Which of 8 films that contain tellurium has an ionisation energy of 4.834 eV, within 0.020 eV? The ionisation energy is calculated with WC in PySCF, one candidate at a time. Structure relaxation was done separately, with PBE. For each candidate, the band gap is known from earlier calculations. The table shows these values.

| candidate | crystal structure | film | band gap (eV) |
|---|---|---|---|
| Ge2TeS(010) | Cm | 4.0 Å | 1.048 |
| Pb3TeSe2(010) | C2/m | 20.2 Å | 0.332 |
| PbTe(110) | rock salt | 4.6 Å | 1.106 |
| GeSnTeS(010) | Cm | 4.2 Å | 1.043 |
| Ge4SnTe4S(010) | Cm | 6.3 Å | 0.648 |
| Cd2TeSe(11-20) | P3m1 | 9.1 Å | 1.450 |
| Hg2TeSe(11-20) | P3m1 | 9.1 Å | 0.842 |
| Zn3TeSe2(110) | – | 12 Å, Te at the surface | 1.294 |

Earlier results for films that contain tellurium show that a larger band gap mostly goes with a higher ionisation energy. This guides the choice among these candidates.

For the first candidate, Zn3TeSe2(110), the ionisation energy is 5.064 eV. This is too high. The next candidate should have a smaller band gap. GeSnTeS(010), at 1.043 eV, gives 4.832 eV. Its result lies within the tolerance of the target value, 4.834 eV. This crystal is the one sought.